Which of the 10 crystals of space group Pnma has a maximum zone-centre phonon frequency without LO shift of 540.6 cm⁻¹, within 100.0 cm⁻¹? To answer this, candidates were calculated one after another with r2SCAN+D3(BJ) in the unnamed plane-wave code.

Prior calculations have established the volume per atom of all the candidates, and we summarise them as follows.

| candidate | volume per atom (Å³) |
|---|---|
| Sb2S3 | 24.60 |
| BiTeBr | 33.70 |
| H9C14I | 11.09 |
| BiBrO | 21.83 |
| H4CSN2 | 10.45 |
| ZrPtSi | 16.12 |
| BiSBr | 27.49 |
| BiSeBr | 29.96 |
| Sb2Se3 | 27.71 |
| HgO | 16.25 |

Earlier data for crystals of space group Pnma suggest that the volume per atom and the maximum zone-centre phonon frequency without LO shift vary in opposite directions: where the volume per atom is larger, the maximum zone-centre phonon frequency without LO shift is mostly lower. The choice of candidates followed this pattern.

We began with Sb2S3, for which the maximum zone-centre phonon frequency without LO shift was calculated to be 345.4 cm⁻¹. Since the value was too low, HgO was calculated next, its volume per atom of 16.25 Å³ being smaller. The result was 592.3 cm⁻¹. As the value lies within the tolerance, this is the crystal sought, found after two runs.